For GaCuW2O8 (C2/c), the biaxial strain in the (100) plane required for a strain normal to the plane of −1.04 % within 0.20 % is located by successive PET-MAD-S 1.6 runs in UPET 0.3.1. Calculations are available only at the following settings: -2, -1, +1 and +2 %.

The first setting, −2 %, yields 2.20 %.

The result so far is too high. Given that a crystal that is stretched in a plane usually gets thinner across it, −1 % is chosen next and yields 1.07 %.

A linear fit to the two most recent results places the target near +0.9 %. At +1 %, the nearest setting available, the result is −1.05 %.

The target of −1.04 % is thus reached within tolerance after three runs.